**Finding the share of S replaced by As that gives TaCu3S4 (P-43m) a chosen maximum gap near the Fermi level**

The question is which share of S replaced by As brings the maximum gap near the Fermi level of TaCu3S4 (P-43m) to 1.886 eV, within 0.020 eV. Runs with PBEsol in GPAW are used to find it. Each calculation must use one of the settings 0, 6.25, 12.5 and 25 %. Settings outside this list are not available.

Starting at 6.25 %, the calculation returns 1.659 eV. The first value falls below the target. A second run at 12.5 % is needed to find the direction, and it gives 1.544 eV. The change led away from the target. Reversing direction, the next run is at 0 %. It gives 1.874 eV. This value is within the tolerance. The search ends after three runs.